This section searches 10 crystals of three elements for one whose volume per atom equals 35.8 Å³, allowing a deviation of 0.8 Å³. Each candidate is calculated separately in SIESTA with vdW-DF-C09. The following table lists the known mean atomic mass of each candidate.

| candidate | structure | mean atomic mass (u) |
|---|---|---|
| Ba3Al2Pb2 | Immm | 126 |
| Li2SnTe3 | Imm2 | 86 |
| MnAlCu2 | Heusler | 52 |
| Ti5Al2C3 | R-3m | 33 |
| GeSnS2 | Pmn2_1 | 64 |
| Sr2SO | P4/mmm | 56 |
| In2TeSe | P6_3mc | 109 |
| SrRuO3 | Imma | 47 |
| Ga2TeSe | R3m | 87 |
| SiGeSn | Ima2 | 73 |

As earlier results for crystals of three elements show, those with a higher mean atomic mass mostly have a larger volume per atom as well, and this relationship informs the order in which candidates are examined.

1. The search begins with MnAlCu2, for which the calculation gives 12.4 Å³.
2. This value is too low, so a crystal with a higher mean atomic mass is considered next: Ba3Al2Pb2, whose mean atomic mass is 126 u. It gives 35.5 Å³.

The result matches the target of 35.8 Å³ within the tolerance, so this crystal is identified as the one sought.